The aim was to find the share of La replaced by Li at which the density of states near the Fermi level of La (fcc) reached 1.61 states/eV per atom, within 0.05 states/eV per atom. This was determined by calculations with AM05 in SIESTA 5.4.2. Only the settings 0, 25, 75 and 100 % were accessible to the calculations.

The first run, at 100 %, gave 0.49 states/eV per atom.

Because the opening run sat at an extreme of the range and its result fell short of the target, the search continued from the one side left open. Setting 75 % was tried next and yielded 1.36 states/eV per atom.

The change was in the right direction but insufficient, so the setting was moved on to 25 %, which gave 1.47 states/eV per atom.

The direction of the last step was correct, but the target had not yet been reached. A run at 0 % gave 1.60 states/eV per atom.

This met the target of 1.61 states/eV per atom within the tolerance, and no further runs were made.